Search among crystals that contain carbon for a target Young's modulus

Among 11 crystals that contain carbon, the one with a Young's modulus of 341 GPa, within 10 GPa, is sought. The Young's modulus is calculated with PET-OMat-S in UPET for one candidate at a time.

Below, each candidate is listed with its volume per atom from earlier calculations.

```
candidate  structure  volume per atom (Å³)
In2CN           R-3m                13.567
Si5Sn2C3          Cm                16.339
ZnCd2C3N6       C2/m                12.779
GeSn3C2       P6_3mc                20.276
Ta2MoC3       I4/mmm                10.975
Si5Ge2C3       I-4m2                14.134
NbV2C           Cmcm                12.035
CrW3CN3         P3m1                 9.907
La4TiAs4C      P-6m2                32.379
TiTa3NbC5       Imm2                11.088
YIrC2           Amm2                13.610
```

The choice of candidates is guided by earlier results for crystals that contain carbon, in which a larger volume per atom mostly goes with a lower Young's modulus. The calculation of In2CN is carried out first and gives 187 GPa. This result is below the target, so a crystal with a smaller volume per atom is taken next: CrW3CN3, whose volume per atom is 9.907 Å³. It gives 443 GPa. Drawing a straight line through the last two points, the target should sit near a volume per atom of 11.365 Å³. TiTa3NbC5 is nearest among those left, with 11.088 Å³, and comes out at 440 GPa. A larger volume per atom is sought in the next candidate because the last result lies above the target. This leads to ZnCd2C3N6, with 12.779 Å³, which gives 71 GPa. From the last two results, a linear estimate points to a volume per atom of roughly 11.542 Å³. Among those left, NbV2C is closest with 12.035 Å³. It returns 347 GPa. With this result inside the tolerance, the crystal is identified as the one sought, after five runs.